Among 12 single layers, find one with an electron affinity of 5.01 eV to within 0.07 eV. Each candidate needs its own PBE+D3(BJ) calculation in GPAW.

Each candidate's band gap is already known from earlier work. Here they are.

```
candidate   band gap (eV)
V2WMoO10            0.288
Ga3SeS2             2.210
Ga3InSe2S2          1.992
Bi4AsTe4Cl          0.279
Ge2CO2              1.671
BiBr3               2.958
NbReMo2S8           1.164
GaTeCl              2.314
CdI2                2.447
Al2PCl              0.675
SiP2                1.285
BiAsN2F2            2.336
```

Earlier results for single layers show a pattern. Those with a larger band gap mostly have a smaller electron affinity. This guides our choice.

We begin with NbReMo2S8. It gives 4.45 eV.

This is below the target. Next comes V2WMoO10, whose band gap is smaller: 0.288 eV. It gives 5.46 eV.

Drawing a straight line through the last two results suggests a band gap of about 0.678 eV. Next is Al2PCl, which comes nearest with 0.675 eV. It returns 5.03 eV.

This crystal meets the target of 5.01 eV. The search is complete.